Let us find the biaxial strain in the (110) plane at which AlRu (CsCl type) reaches an in-plane stress of -3.397 GPa, to within 0.700 GPa. We try settings one at a time, calculating each with Quantum ESPRESSO at the PBEsol level. Keep in mind that results can be obtained for -1.6, -0.8, +0.8 and +1.6 % only, so those are the settings we can check.

At +0.8 %, the first calculation gives 3.318 GPa.

With the result too high, we use a piece of physics: more stretching needs more tensile stress. That puts the next setting at -1.6 %, and the calculation gives -7.470 GPa.

Drawing a straight line through the last two points, we expect the target near -0.69 %. We run the closest setting, -0.8 %, and get -3.595 GPa.

The result falls within the tolerance, so the search is finished after three runs.